The pressure at which the mean nearest-neighbour distance of Sr2TaBiO6 (Pmm2) reaches 2.0837 Å, within 0.0009 Å, is sought here by calculations with PBEsol in VASP. The settings considered here are restricted to 0, 2, 4, 6 and 8 GPa.

The first run, at 0 GPa, yields 2.0886 Å.

It is known that pressure usually brings the atoms closer together. With the current value too high, the calculation was therefore repeated at 4 GPa, which yielded 2.0800 Å.

A linear estimate from the last two runs places the target near 2.3 GPa. The closest setting available is 2 GPa, and it yields 2.0841 Å.

With this value, the target of 2.0837 Å is met within the tolerance, so the search was ended after three runs.